Which share of C replaced by Ge gives SiC (zinc blende) a lattice parameter a of 4.315 Å? We accept results within 0.060 Å. The calculations use SIESTA 5.4.2 with LDA. We can only run the calculation at 0, 25, 75 and 100 %. No other settings are available.

The first run, at 75 %, gives 5.216 Å.

This is too high. One run does not show which way to go, so we try 0 %. It gives 4.344 Å. The value matches 4.315 Å within the tolerance, and no further run is needed.